Determination of the pressure yielding a specified lattice parameter a for HfTi2NbSi4 (Pmmm)

The question is at which pressure the lattice parameter a of HfTi2NbSi4 (Pmmm) comes to 3.644 Å, within 0.002 Å. It was answered by calculations with PBE using the unnamed code. Results can be obtained at 0, 2, 4 and 6 GPa, and at no other settings.

Initially, a value of 3.660 Å was obtained at 0 GPa. Because pressure usually shortens the lattice parameters, a value that is too high indicates on which side the next setting should lie. Accordingly, 4 GPa was tried, with a result of 3.629 Å.

A linear estimate from the last two runs places the target near 2.1 GPa. The run was made at 2 GPa, the closest setting available, and gave 3.644 Å. This lies within the tolerance, and the search was ended after three runs.